Task: find the strain along [001] under uniaxial stress at which the volume per atom of HfSnO4 (Cmmm) reaches 12.691 Å³, within 0.004 Å³. Calculations with PBE in VASP 6.6.1 answer this. The available settings are -1, -0.5, 0, +0.5 and +1 %, and nothing in between can be run.

At 0 %, the first result is 12.682 Å³. Because stretching a crystal usually gives it more volume, a value that is too low calls for a move toward +1 %. There the result is 12.725 Å³. The target lies between the results at 0 % and +1 %. So +0.5 %, between them, comes next. It gives 12.704 Å³. With 0 % and +0.5 % adjacent and the target of 12.691 Å³ between their results, the search can go no further. Each misses the tolerance. The closer one is 0 %, giving 12.682 Å³. A line through both results meets the target at about +0.20 %.